Suppose we need the mean nearest-neighbour distance of ZrC (rock salt) to be 2.329 Å, to within 0.001 Å. At which pressure does that happen? Calculations with PET-OMAD-S in UPET 0.3.1 can tell us. Before you choose, check which settings are available. The calculations exist only for 0, 1.5, 3 and 6 GPa.

Starting at 0 GPa, the result is 2.334 Å.

So far the value is too high. Since pressure usually brings the atoms closer together, the next setting should lie on the side this points to, so we try 3 GPa. It gives 2.324 Å.

A straight line through the last two runs reaches the target at about 1.5 GPa. The nearest available setting is 1.5 GPa, which gives 2.329 Å.

We are now within the tolerance, which ends the search after three runs.